For 9 crystals that contain fluorine I look for a band gap of 7.1 eV, allowing 0.3 eV. The band gap is calculated in GPAW with r2SCAN, one candidate after another. The mean atomic mass of each candidate is already known and is listed below.

```
candidate         structure  mean atomic mass (u)
BaAlGeF              P4/nmm                    64
YAl3F12               Im-3m                    25
CsBiF6                  R-3                    57
RbKCa2F6              Fm-3m                    32
Ag3SF2                 Immm                    66
BaAlBO3F2             P-62c                    33
TaClF3     cubic perovskite                    55
PbF2               fluorite                    82
K2TeOF4                Cmcm                    37
```

Earlier results for crystals that contain fluorine show that those with a higher mean atomic mass mostly have a smaller band gap, and I use this to guide the choice. TaClF3 comes first and gives 0.0 eV. Since the result lies below the target, I choose a candidate with a lower mean atomic mass. It is YAl3F12 (25 u), and the result is 8.0 eV. The linear estimate through the last two points is a mean atomic mass of 28 u. The nearest candidate still open is RbKCa2F6, with 32 u. The result is 7.2 eV. The search is complete after three runs, since this is the crystal sought.